The aim is to find the biaxial strain in the (110) plane at which ZnGeP2 (I-42d) has a minimum direct gap of 1.17 eV to within 0.01 eV. Each run is an LDA calculation in CP2K. Calculations are available only at -1, -0.5, 0, +0.5 and +1 %.

A first calculation at 0 % returns 1.23 eV. This is too high, and one run does not show which way to go. A second run at −0.5 % gives 1.17 eV. This meets the target within the tolerance, which ends the search.